## Which pressure gives Na3In (I4/mmm) the Fermi velocity we want?

At which pressure does the Fermi velocity of Na3In (I4/mmm) reach 6.02 ×10⁵ m/s, within 0.03 ×10⁵ m/s? I answer this with r2SCAN calculations in VASP 6.6.1. All calculations start from structures relaxed with another method, PBEsol. For this exercise, runs are possible at 0, 2, 4 and 6 GPa only.

At 2 GPa, the first result is 6.27 ×10⁵ m/s.
Since the result is too high and one run shows no direction, I add a run at 0 GPa. It gives 6.04 ×10⁵ m/s.
The result lies within the tolerance, so I am done after two runs.